The target is a density of states near the Fermi level of 0.789 states/eV per atom for TaMo (CsCl type), within 0.009 states/eV per atom. The setting to vary is thickness of a film with (110) faces. Each run uses PBEsol in VASP. The settings at which a calculation may be performed are restricted to 4.5, 9, 13.6 and 18.1 Å.

The first run is at 9 Å. It gives 0.818 states/eV per atom. This is too high. One run does not show which way to go. So the second run is at 18.1 Å. It gives 0.765 states/eV per atom. Between 9 Å and 18.1 Å the value crosses the target. A run at 13.6 Å is made inside that range. It yields 0.787 states/eV per atom. The target is 0.789 states/eV per atom, and this is within the tolerance. We stop here.